This section follows a search through 11 crystals of space group R-3m for a volume per atom of 21.88 Å³, with a tolerance of 0.80 Å³, where each candidate was calculated in turn with LDA in VASP 6.6.1. The mean atomic mass, already known for each candidate, is listed in the following table.

```
candidate,mean atomic mass (u)
SrC2,37
TaCd,147
NaLaS2,57
Pb2TeSe,155
B6As,20
CuPt,129
Nb3Ir5,155
BiTe,168
PtTe,161
NaTiO2,26
Mg2NCl,25
```

Earlier results for crystals of space group R-3m show that those with a higher mean atomic mass mostly have a larger volume per atom, and this guided the choice of candidates. Starting with Nb3Ir5, the calculation yields 14.90 Å³. To raise the value, the search moves to a higher mean atomic mass and takes BiTe (168 u), which gives 31.42 Å³. The two most recent results, joined by a straight line, point to a mean atomic mass near 160 u, and PtTe, with 161 u the closest of those left, gives 22.03 Å³. That matches 21.88 Å³ within the tolerance, so this crystal is the one being looked for.